**Density of states near the Fermi level of TaNb2Ru3 (P4/mmm) as a function of biaxial strain in the (100) plane**

Below, the biaxial strain in the (100) plane is varied for TaNb2Ru3 (P4/mmm) until its density of states near the Fermi level lies within 0.009 states/eV per atom of 1.057 states/eV per atom. The calculations were done in SIESTA 5.4.2 with PW91. All crystal structures were first relaxed with PBE, and the calculations were then done on those structures. Keep in mind that runs exist for -3.6, -2.4, -1.2 and 0 % only.

At −1.2 %, the first run gives 1.032 states/eV per atom. Too low. Since one point says nothing about the direction, we make a second run at −3.6 %, which gives 1.176 states/eV per atom. Since the results at −3.6 % and −1.2 % bracket the target, we try −2.4 %, which lies between them, and get 1.078 states/eV per atom. No setting reaches the target. The neighbouring settings −2.4 % and −1.2 % give results on either side of 1.057 states/eV per atom, but neither is within the tolerance. The closer one is −2.4 %, with 1.078 states/eV per atom. A straight line between the two results reaches 1.057 states/eV per atom at about −1.9 %.

The following table gathers the runs discussed above and keeps the order in which they were made.

\begin{tabular}{lr}
\hline
strain (\%) & DOS within 0.2 eV of the Fermi level (states/eV per atom) \\
\hline
-1.2 & 1.032 \\
-3.6 & 1.176 \\
-2.4 & 1.078 \\
\hline
\end{tabular}